Calculations with GFN1-xTB in tblite 0.8.0 were used to establish at which biaxial strain in the (001) plane the minimum optical phonon frequency of Si3Sn (P-4m2) comes to 74.8 cm⁻¹, with a tolerance of 0.4 cm⁻¹. No settings other than -3, -1.5, 0, +1.5 and +3 % are accessible in the calculations.

Starting at +1.5 % gave 75.5 cm⁻¹. As the result lies above the target and the trend is not yet known, a second point was calculated at −1.5 %, with the result 70.6 cm⁻¹.

Since the target is bracketed by the runs at −1.5 % and +1.5 %, the next run was placed at 0 %, giving 73.4 cm⁻¹. No setting meets the target. The target of 74.8 cm⁻¹ lies between the results for the neighbouring settings 0 % and +1.5 %, but neither is within the tolerance. The closest result, 75.5 cm⁻¹, was obtained with +1.5 %. Linear interpolation between the two results reaches the target at about +1.0 %.

The following table collects every run described in this section, ordered as they were made.

| strain (%) | min. optical phonon at Γ (cm⁻¹) |
|---|---|
| 1.5 | 75.5 |
| −1.5 | 70.6 |
| 0 | 73.4 |